The aim is the strain along [001] under uniaxial stress at which CuAuSn2 (C2/m) has a volume per atom of 21.31 Å³, to within 0.02 Å³. Calculations use PBE in VASP 6.6.1. The available settings are -3, -2, -1 and 0 %. No other setting can be run.

The search begins at 0 %, with a result of 21.60 Å³. It is known that stretching a crystal usually gives it more volume. Because the current value is too high, the next run used -2 % and obtained 21.39 Å³. The last two runs, joined by a straight line, point to about -2.8 %. At -3 %, the nearest available setting, the result is 21.30 Å³. That result is within the tolerance, and the search stops after three runs.